**The volume per atom of BiS2 (C2/m) as a function of share of Bi replaced by Sb**

Our task is to find the share of Bi replaced by Sb that brings the volume per atom of BiS2 (C2/m) to 23.64 Å³, within 0.03 Å³. Each trial is a calculation with rev-vdW-DF2, run in VASP 6.6.1. Only a fixed set of settings can be run: 0, 25, 50, 75 and 100 %.

We start at 100 %. The result is 23.41 Å³.

The opening run, at one extreme of the settings, fell short of the target. Because of this, only settings on one side are left. We try 50 % next and obtain 23.63 Å³.

That value is near enough to the target, so we stop after two runs.